### Effect of biaxial strain in the (0001) plane on the volume per atom of ScAl6InN8 (R-3m)

The search determines the biaxial strain in the (0001) plane at which the volume per atom of ScAl6InN8 (R-3m) reaches 8.98 Å³ to within 0.02 Å³, using PET-OMAD-S+D3(BJ) calculations in UPET 0.3.1. Results are available solely for -1, 0, +1 and +2 %.

At +2 % the result is 9.29 Å³. The result is too high, and because stretching a crystal usually gives it more volume, the correction points toward 0 %. The run there gives 8.98 Å³. This is within the tolerance of the target, and the search ends.